## Biaxial strain in the (0001) plane required for a given strain normal to the plane of CrFeNi2P2 (P-62m)

For CrFeNi2P2 (P-62m), the biaxial strain in the (0001) plane is varied until the calculated strain normal to the plane equals 3.03 % within 0.30 %. All runs use PET-OMat-S in UPET 0.3.1. Only the following settings can be evaluated: -3, -1.5, +1.5 and +3 %.

A first calculation at -1.5 % yields 1.65 %. At this stage the result is too low. It is known that a crystal that is stretched in a plane usually gets thinner across it. The search therefore moves to -3 %, where the value is 2.97 %. The result agrees with the target of 3.03 % within the tolerance, so no further runs are needed.